We search 12 crystals that contain cobalt for one with a band gap on the k-point mesh of 3.7 eV within 0.1 eV, calculating the band gap on the k-point mesh with PBE+U in VASP for one candidate at a time. Zero stands for any gap under 0.1 eV.

Earlier calculations report the formation energy of all candidates, and the table below summarises these values.

```
candidate,structure,formation energy (eV/atom)
CsCoB3F12,Cm,-3.088
CsLiCoF4,P2_1/c,-2.774
CoSnO3,R-3,-1.750
Li2V3CoO10,Pm,-2.146
Zn2CoSb2O8,C2/c,-1.764
ScCoNiO4,Pmc2_1,-2.098
KNa7Co2O6,C2/m,-1.486
AlGaCo4O7,P6_3/mmc,-1.807
Gd4Ga12Co,Im-3m,-0.534
CoPbF4,I4/mcm,-2.468
Co2NiP2O8,P2_1/c,-2.149
CoCu2F5,C2/c,-1.859
```

We rely on earlier results for crystals that contain cobalt, in which a higher formation energy mostly accompanies a smaller band gap on the k-point mesh, to select among the candidates.

We start with AlGaCo4O7, whose band gap on the k-point mesh comes out at 1.1 eV. This is too low, so we turn to a crystal with a lower formation energy: CsCoB3F12, with -3.088 eV/atom, gives 3.7 eV. With 3.7 eV, CsCoB3F12 satisfies the target of 3.7 eV, and the search ends after two runs.